Which biaxial strain in the (001) plane brings the strain normal to the plane of VBe12 (I4/mmm) to 0.18 %, within 0.03 %? The answer is sought with PBEsol in GPAW 26.7.0. Calculations are available only at the following settings: -1, -0.5, +0.5 and +1 %.

At −1 %, the result is 0.34 %. So far the result is too high. It is known that a crystal that is stretched in a plane usually gets thinner across it. The search therefore continues with +0.5 % and obtains −0.13 %. A straight line through the last two runs reaches the target at about −0.49 %. The nearest available setting is −0.5 %, which gives 0.17 %. This lies within the tolerance of the target, so the search ends after three runs.